**Which of the crystals of space group Pm reaches a target minimum direct gap**

Which of 12 crystals of space group Pm has a minimum direct gap of 1.302 eV, within 0.050 eV? We calculate the minimum direct gap candidate by candidate with PBE+D3(BJ) in VASP 6.6.1.

Before the search starts, we list the volume per atom of each candidate from earlier calculations.

```
candidate   volume per atom (Å³)
ZrHf3Se3S5                22.604
GaIn3S4                   24.887
Sb8Te3Se9                 27.652
HfTiAs2Br2                23.588
Ti2AsPCl2                 19.862
WMoS4                     17.276
WMo3Se4S4                 18.594
Mo4SeS7                   17.579
CrMoO6                    14.806
MoSeS                     18.437
ScVAs2Br2                 22.787
ZrHfP2Cl2                 22.770
```

Among crystals of space group Pm, a larger volume per atom has mostly gone together with a smaller minimum direct gap in earlier results, and the search makes use of this.

We start with ScVAs2Br2. The calculation gives 0.642 eV.

The result lies below the target. We move to a smaller volume per atom and choose MoSeS (18.437 Å³), which yields 1.339 eV.

With its value inside the tolerance around the target of 1.302 eV, this crystal completes the search after two runs.